The target here is a shear modulus of 40.46 GPa for BeTe (zinc blende), accepted within 0.60 GPa. Runs at different values of the share of Te replaced by S are calculated with PET-OMAD-S in UPET until one meets it. Calculations are possible at 0, 25, 50, 75 and 100 %. Settings in between these values are not covered.

At 75 %, the first calculation gives 52.57 GPa. The value so far is too high, but one run gives no direction. A second run at 25 % gives 41.70 GPa.

This is closer, but the target has not yet been reached. The next run continues in the same direction, at 0 %, and gives 38.52 GPa. The search ends without a setting inside the tolerance. Between 0 % and 25 %, two adjacent settings, the result passes through 40.46 GPa, yet neither run is close enough. The nearer one is 25 %, giving 41.70 GPa, and a linear estimate puts the target at roughly 15 %.